For CaMgC2O6 (R-3), which pressure gives a band gap of 5.02 eV, within 0.01 eV? Each run is a PBE calculation in CP2K 2026.2. The calculations can be done at 0, 3, 6 and 9 GPa and at no other setting.

The search begins at 0 GPa, with a result of 4.96 eV. A value that is too low at an end setting leaves one direction open. The search takes that direction. 6 GPa gives 5.06 eV.

The last two runs define a straight line. It hits the target near 3.6 GPa. The run at 3 GPa, the nearest setting, gives 5.02 eV. The target was 5.02 eV. This result is within the tolerance, so the search ends.